Aim: among 10 crystals that contain silicon, find one with a maximum zone-centre phonon frequency without LO shift of 433.15 cm⁻¹, within 8.00 cm⁻¹. Candidates are calculated one by one with rVV10 in the unnamed code.

The table lists the mean nearest-neighbour distance for each candidate, taken from earlier calculations.

```
candidate   structure  mean nearest-neighbour distance (Å)
SiTe2            Ibam                                2.567
SiGeS4         I4_1/a                                2.188
SiGe             P3m1                                2.417
SiS2             Ibam                                2.156
SiS2           P2_1/c                                2.155
Zn2SiGeSe6         R3                                2.452
Cr2SiGeTe6         R3                                2.597
AlSiTe3         P-31m                                2.570
SiO2        CdI2 type                                1.814
SiS2        CdI2 type                                2.336
```

Earlier results suggest a rule for crystals that contain silicon. Those with a larger mean nearest-neighbour distance mostly show a lower maximum zone-centre phonon frequency without LO shift, and the next candidate is picked accordingly.

The search starts with Zn2SiGeSe6, whose maximum zone-centre phonon frequency without LO shift comes out at 319.38 cm⁻¹. Since the value is too low, SiGeS4 is chosen for its smaller mean nearest-neighbour distance of 2.188 Å. Its result is 559.51 cm⁻¹. Linear estimate from the last two results: a mean nearest-neighbour distance of about 2.327 Å. The closest remaining candidate is SiS2 (CdI2 type), at 2.336 Å. It gives 542.03 cm⁻¹. Since the value is too high, SiGe is chosen for its larger mean nearest-neighbour distance of 2.417 Å. Its result is 458.95 cm⁻¹. The search has come to an end with no match for 433.15 cm⁻¹. Judging by the results and the rule behind the search, the mean nearest-neighbour distance ought to be between 2.417 Å and 2.452 Å. None of the untried candidates sits in that band. Of those tried, SiGe was nearest, with 458.95 cm⁻¹.